### Screening crystals of space group P3m1 for a target minimum optical phonon frequency

Among 14 crystals of space group P3m1, the search looks for one whose minimum optical phonon frequency comes to 80.39 cm⁻¹, give or take 5.00 cm⁻¹, calculating candidates one by one with PET-OMat-S in UPET. Each candidate's bulk modulus has been calculated before, and those values are collected below.

```
candidate    bulk modulus (GPa)
HfNb2CN2                    266
MnCoPt2                     169
TiVMoN3                     288
TiAl3Co                     109
Cd2Hg2TeS3                   44
Al2BAs2P                     84
Sc3Al2GaN6                  154
AlGaBN3                     213
ZrNbCN                      244
Mg4Te2SeS                    40
Mg2Cd2HgTe5                  33
Mn2CdHgS4                    56
AlCuIr2                     207
Mg3Zn2CdSe6                  47
```

The choice is guided by a trend seen in earlier results for crystals of space group P3m1: those with a higher bulk modulus mostly have a higher minimum optical phonon frequency as well. The calculation begins with AlGaBN3 and returns 88.54 cm⁻¹. Since the value is above the target, the search moves to a crystal with a lower bulk modulus, namely MnCoPt2 (169 GPa), which gives 42.14 cm⁻¹. Drawing a straight line through the two latest results suggests a bulk modulus of roughly 205 GPa. The nearest remaining candidate is AlCuIr2, at 207 GPa, which yields 81.77 cm⁻¹. With that, the target of 80.39 cm⁻¹ is met within the tolerance, and the search has found its crystal after three runs.